Among 12 crystals of three elements, one with a bulk modulus of 54.1 GPa within 5.0 GPa is sought. Each candidate is calculated separately using PBE in SIESTA.

The table below lists the mean nearest-neighbour distance of each candidate, taken from earlier calculations.

| candidate | mean nearest-neighbour distance (Å) |
|---|---|
| LuMgZn2 (Heusler) | 2.895 |
| MgGeN2 (R3m) | 1.909 |
| SrMg2P2 (P-3m1) | 2.732 |
| Mg3ZnO4 (R-3m) | 2.139 |
| VNiF (R3m) | 2.191 |
| Li2LaSn (Heusler) | 3.058 |
| KLiS (P6_3/mmc) | 2.739 |
| Al2CdSe4 (spinel) | 2.609 |
| VNiSi (half-Heusler) | 2.375 |
| NaCdO2 (P4/mmm) | 2.298 |
| GaAlP2 (P3m1) | 2.391 |
| TaNbC2 (P-3m1) | 2.242 |

Among crystals of three elements, a larger mean nearest-neighbour distance has mostly gone together with a lower bulk modulus in earlier results, and the choice was made accordingly.

Starting with VNiF, the calculated bulk modulus is 82.0 GPa.

The result is too high, so a crystal with a larger mean nearest-neighbour distance is chosen next: NaCdO2, with 2.298 Å. It gives 90.4 GPa.

Contrary to the rule of thumb, NaCdO2 gives a value further from the target, so mean nearest-neighbour distance is not the only factor. Because the result is too high, GaAlP2 is calculated next, as its mean nearest-neighbour distance of 2.391 Å is larger. It gives 76.7 GPa.

A straight line through the last two results puts the target at a mean nearest-neighbour distance of about 2.544 Å. Of the crystals left, Al2CdSe4 comes nearest, at 2.609 Å, and gives 64.5 GPa.

From the last two results, a linear estimate gives roughly 2.795 Å for the mean nearest-neighbour distance. The candidate left that comes nearest is KLiS (2.739 Å). It gives 27.4 GPa.

A straight line through the last two results puts the target at a mean nearest-neighbour distance of about 2.645 Å. Of the candidates left, SrMg2P2 comes nearest, with 2.732 Å, and it gives 53.4 GPa.

This is the crystal being searched for, and the search ends after six runs.